Target: density of states near the Fermi level of 0.77 states/eV per atom, tolerance 0.03 states/eV per atom, among 10 crystals that contain molybdenum. Density of states near the Fermi level is computed per candidate, using PBEsol in Quantum ESPRESSO.

Earlier calculations supply mean nearest-neighbour distance for all candidates, listed below.

\begin{tabular}{lr}
\hline
candidate & mean nearest-neighbour distance (Å) \\
\hline
WMoO5 (Amm2) & 1.8971 \\
MoSiC2 (P-4m2) & 1.9340 \\
W7Mo (P-4m2) & 2.5857 \\
NbW2Mo (Cmm2) & 2.7170 \\
Ta5Mo3 (P4/mmm) & 2.7491 \\
ZrHfMoN3 (Imm2) & 2.0314 \\
CuRuMo2 (P4mm) & 2.6108 \\
WMo3N4 (P-6m2) & 2.1414 \\
V3Mo (Fm-3m) & 2.5958 \\
IrRuWMo (Pmmm) & 2.7328 \\
\hline
\end{tabular}

The choice follows a trend seen before in crystals that contain molybdenum. A larger mean nearest-neighbour distance there mostly means a higher density of states near the Fermi level.

First candidate: NbW2Mo. Density of states near the Fermi level: 0.42 states/eV per atom. The result is below target, so Ta5Mo3, with a larger mean nearest-neighbour distance of 2.7491 Å, is next. It gives 0.87 states/eV per atom. The result is above target, so IrRuWMo, with a smaller mean nearest-neighbour distance of 2.7328 Å, is next. It gives 0.76 states/eV per atom. Match found after three runs: this is the crystal that was sought.